We search among 10 crystals of space group Immm that contain oxygen for one with a density of 7.97 g/cm³ within 0.20 g/cm³, computing one candidate at a time with PET-OMat-S in UPET.

The mean atomic mass is already known for every candidate. The table lists it:

```
candidate  mean atomic mass (u)
TiIr2WO8                  62.01
Hf3TiO8                   59.28
Zr3VO8                    37.72
TiGe3O8                   32.81
BaY2PdO5                  55.73
Na2CuO2                   28.30
TaNbV2O8                  41.98
TiSi3O8                   21.68
Lu2WMoO8                  63.14
TiSn3O8                   44.33
```

For crystals of space group Immm that contain oxygen, earlier results link a higher mean atomic mass with a higher density in most cases. The next choice relies on this. The search opens with Zr3VO8. Its density is 5.04 g/cm³. To raise the result, we pick TiIr2WO8, whose mean atomic mass is higher at 62.01 u. The calculation gives 9.18 g/cm³. A straight line through the last two results puts the target at a mean atomic mass of about 54.91 u. Among the remaining candidates BaY2PdO5 comes nearest (55.73 u), and it gives 6.19 g/cm³. A linear estimate from the last two results places the target near a mean atomic mass of 59.47 u. We take Hf3TiO8, the closest remaining candidate at 59.28 u, and obtain 8.07 g/cm³. This crystal is the one the search looks for, and the search ends after four runs.